Finding the pressure that gives ScAlN2 (P3m1) a target lattice parameter c

The target here is a lattice parameter c of 5.127 Å for ScAlN2 (P3m1), accepted within 0.030 Å. Runs at different values of the pressure are calculated with PBE in VASP until one meets it. Calculations are possible at 0, 4, 8, 12 and 16 GPa. Settings in between these values are not covered.

The search starts at 0 GPa, where the result is 5.210 Å. So far the value is too high. It is known that pressure usually shortens the lattice parameters, and this points to 8 GPa as the next setting. The run there returns 5.080 Å. A straight line through the last two runs reaches the target at about 5.1 GPa. The nearest available setting is 4 GPa, which gives 5.147 Å. This result is within the tolerance, so the search ends here.